At what strain along [11-20] under uniaxial stress does the volume per atom of InCuSn2O6 (R3) reach 12.681 Å³, to within 0.005 Å³? We answer this with calculations using vdW-DF-cx in SIESTA. Only the settings -2, -1, 0, +1 and +2 % are open to calculation, and no values in between can be tried.

We begin at 0 % and obtain 12.660 Å³. So far the value is too low. Physics gives a clear hint here: stretching a crystal usually gives it more volume. Following that hint, we move to +2 % and obtain 12.707 Å³. Drawing a straight line through the last two results, we expect the target at roughly +0.9 %. We run at +1 %, the closest available setting, and obtain 12.682 Å³. This result lies within the tolerance, which completes the search.